Crystals of space group R3m: selection by elastic constant C11

The 9 crystals of space group R3m considered here are calculated one at a time with PET-MAD-S 1.6 in UPET 0.3.1, until one gives an elastic constant C11 of 25 GPa within 2 GPa.

For each candidate, the volume per atom has already been calculated. The values are as follows.

```
candidate   volume per atom (Å³)
SiGe3Sn                     24.6
SiPb2C                      24.5
Si2GeSn2                    26.5
AgBiTe2                     37.5
Zn4Te3Se                    27.1
GaB6Sb2As5                  16.2
ZnCdTe2                     31.7
MgRuP2                      20.4
CdZnS2                      22.4
```

Earlier results for crystals of space group R3m show that those with a larger volume per atom mostly have a lower elastic constant C11. This guides the choice of candidate.

1. The search begins with SiPb2C, which gives 92 GPa.
2. With the result above the target, ZnCdTe2 follows, having a volume per atom of 31.7 Å³, which is larger. Its result is 68 GPa.
3. The result exceeds the target. The next candidate is therefore AgBiTe2, whose volume per atom is larger at 37.5 Å³, and it yields 25 GPa.

With the target of 25 GPa met within the tolerance, the search ends here, after three runs, with this crystal.